**Among crystals that contain lutetium: a crystal with a specified minimum direct gap**

The aim is to find, among 14 crystals that contain lutetium, one with a minimum direct gap of 1.42 eV, to within 0.20 eV. The minimum direct gap is calculated with PBE in VASP, one candidate at a time. The mean nearest-neighbour distance of each candidate, from earlier calculations, is listed below.

| candidate | structure | mean nearest-neighbour distance (Å) |
|---|---|---|
| LuYGa2O6 | P4/mmm | 2.068 |
| LuYAl2O6 | Pmma | 1.965 |
| NaLuZr2O6 | Fm-3m | 2.227 |
| LuNb2AlO8 | Cm | 1.922 |
| LuScAl2O6 | Pmma | 1.942 |
| LuCuPF | R3m | 2.308 |
| LuNbN2F2 | P-4m2 | 2.066 |
| LuTlTe2 | R-3m | 3.164 |
| Lu2ScAlO6 | R3 | 2.018 |
| LuScO3 | R-3c | 2.024 |
| Lu2YN3 | Immm | 2.380 |
| NaLuSe2 | R-3m | 2.885 |
| LaLu2YO6 | P4/mmm | 2.268 |
| LuAlGa2Se6 | R3 | 2.567 |

For crystals that contain lutetium, earlier data link a larger mean nearest-neighbour distance to a smaller minimum direct gap in most cases, and this steers the selection. Starting with Lu2ScAlO6, the calculated minimum direct gap is 4.77 eV. As the value is above the target, NaLuSe2 is chosen next for its larger mean nearest-neighbour distance of 2.885 Å. It yields 2.86 eV. The last result is too high, so a crystal with a larger mean nearest-neighbour distance comes next: LuTlTe2, at 3.164 Å. It gives 1.52 eV. The result is close enough to the target, and the search among crystals stops here.